### Selection of a crystal by longitudinal speed of sound from crystals that contain magnesium

Among 11 crystals that contain magnesium, a crystal with a longitudinal speed of sound of 7.18 km/s, within 0.20 km/s, was sought by calculating the longitudinal speed of sound of one candidate after another with PBEsol in the unnamed plane-wave code. The table below lists the candidates together with their mean nearest-neighbour distance, taken from earlier calculations.

| candidate | mean nearest-neighbour distance (Å) |
|---|---|
| MgAg2SnS4 (I-42m) | 2.4488 |
| Mg2Cd4SeS5 (P3m1) | 2.4966 |
| MgSiP2 (I-42d) | 2.3216 |
| MgHfO3 (R3c) | 2.0316 |
| Mg2ZnCdSe4 (I-42m) | 2.5013 |
| Mg2ZnCd3O6 (Cm) | 2.0350 |
| MgHgTe2 (R3m) | 2.7966 |
| Mg2Zn2CdSe5 (Imm2) | 2.5146 |
| SrCaMg4Sb4 (P2/m) | 2.9289 |
| MgGa2Te4 (I-4) | 2.6548 |
| MgMnC2O6 (R-3) | 1.4592 |

Earlier results for crystals that contain magnesium show that those with a larger mean nearest-neighbour distance mostly have a lower longitudinal speed of sound, and this trend guided the choice.

The first candidate is MgGa2Te4, whose longitudinal speed of sound comes out as 3.12 km/s. The result lies below the target, and the search moves to a smaller mean nearest-neighbour distance. For MgMnC2O6 (1.4592 Å) the calculation yields 7.31 km/s. Its result meets the target of 7.18 km/s within the tolerance, which identifies it as the crystal sought.